Using VASP with PBEsol, we searched for the biaxial strain in the (110) plane that brought the in-plane stress of PrAl2Au2 (P4/nmm) to -1.22 GPa, within a tolerance of 0.20 GPa. Only the settings -1.5, -0.75, +0.75 and +1.5 % were available for the calculations.

A first calculation was performed at -1.5 % and yielded -2.32 GPa. It is known that more stretching needs more tensile stress. As the current value was too low, +0.75 % was tried next and yielded 0.68 GPa. A straight line through the last two runs reached the target at about -0.67 %. The nearest available setting, -0.75 %, gave -1.35 GPa. This value fell within the tolerance, so the search was concluded after three runs.